Calculations with PBE in the unnamed plane-wave code are used to find the share of O replaced by S at which the density of Ag2O (Pn-3m) equals 6.33 g/cm³ to within 0.09 g/cm³. No settings other than 0, 25, 50, 75 and 100 % can be run.

A first run at 75 % gives a value of 5.46 g/cm³.

Too low. With one point the trend is unknown, so 50 % is tried next, giving 5.97 g/cm³.

Fitting a straight line to the last two results puts the target near 32 %. A run at 25 %, the nearest available setting, yields 6.36 g/cm³.

The search ends at 25 %, where the value is 6.36 g/cm³. Three runs were needed.